Volume per atom of crystals of space group P3m1: search for a target value

Which of 13 crystals of space group P3m1 has a volume per atom of 32.0 Å³ within 0.9 Å³? Candidates are calculated one after the other with r2SCAN in the unnamed code.

Known values of the mean atomic mass for all candidates are given in the following table.

```
candidate   mean atomic mass (u)
GeSnPb4                   170.02
GaAlSb2                    85.06
Si2Ge2PbC                  70.11
V3W4N7                     70.45
TaSi3C4                    39.16
Sc4AlGaAs6                 60.51
AlCuAg                     66.13
GeSn3                     107.19
Zn6TeSeS4                  60.59
Zn2BeSe2S                  54.96
TiVCN                      31.21
Ti2CuAg                    66.79
ScAlIn4As6                 81.73
```

Earlier results show that volumes per atom of crystals of space group P3m1 mostly rise with their mean atomic masses. The choice of candidates follows this.

The search starts with TiVCN, which gives 9.2 Å³. The result falls short of the target. The next candidate has a higher mean atomic mass: GeSn3 (107.19 u), which gives 32.1 Å³. This meets the target of 32.0 Å³, so the search ends with this crystal after two runs.